This part asks at which biaxial strain in the (001) plane the band gap of ZrO2 (P2_1/c) comes to 3.596 eV, with a tolerance of 0.020 eV. To answer this, calculations were run with vdW-DF-cx in SIESTA. Before these calculations, the crystal structures were relaxed with PBEsol, which is another method. Only a fixed set of settings is available for the runs, namely -4.5, -3, -1.5 and 0 %.

A first run is made at -4.5 %, and it gives 3.897 eV. Since the first result was too high and it came from the setting at the very end of the range, the search had to move in the only direction left. This led to -3 %, which gave 3.842 eV. The direction was right, but the step was not large enough, so -1.5 % is tried next and gives 3.597 eV. Since this lies within the tolerance, no further runs are needed.